The biaxial strain in the (100) plane is sought at which the minimum direct gap of InS (Pnnm) reaches 1.51 eV, within 0.02 eV. This is answered by calculations with PBE in Quantum ESPRESSO 7.5. Calculations can be carried out at 0, +1.2, +2.4 and +3.6 %, and at no other settings.

The search is started at 0 %. The result is 1.71 eV.

Too high a value was returned by the first run. That run had been made at an extreme setting. For this reason the remaining candidates all lie on one side, and +2.4 % is taken next. The result is 1.50 eV. With this, the tolerance is met after two runs. No further runs are made.